**Locating the biaxial strain in the (001) plane at which Na3Cu5O4 (Cm) attains a prescribed volume per atom**

The question here is at which biaxial strain in the (001) plane the volume per atom of Na3Cu5O4 (Cm) reaches 14.331 Å³, within 0.010 Å³, and calculations with PBE in SIESTA are used to answer it. The calculations, however, can be carried out only at the settings -2.4, -1.6, -0.8 and 0 %, and the answer must therefore be sought among these values.

The first run, at 0 %, gives 14.424 Å³. It is known that stretching a crystal usually gives it more volume. With the current value too high, this fixes the side on which the search must continue, and the run with −1.6 % returned 14.237 Å³. A straight line through the last two runs reaches the target at about −0.80 %. The nearest available setting is −0.8 %, which gives 14.326 Å³. The result falls within the tolerance of the target, and the search is complete after three runs.